Problem: find the biaxial strain in the (11-20) plane for which the Fermi velocity of Hf2CN (R-3m) is 8.577 ×10⁵ m/s, within 0.020 ×10⁵ m/s. Method: calculations with LDA, carried out in FLEUR MaX-R8.1. The crystal structures were relaxed beforehand with r2SCAN. The available settings are 0, +1, +2 and +3 %, and no other values can be run.

The search begins with a run at +3 %, which gives 8.417 ×10⁵ m/s. Next comes +2 %, which gives 8.585 ×10⁵ m/s. It is chosen because the first run, made at the extreme setting, gave a value that was too low, so only settings on the opposite side are left to try.

The search is therefore complete after two runs, with the result within the tolerance. Interpolated between the runs, the value would equal 8.577 ×10⁵ m/s at about +2.05 %.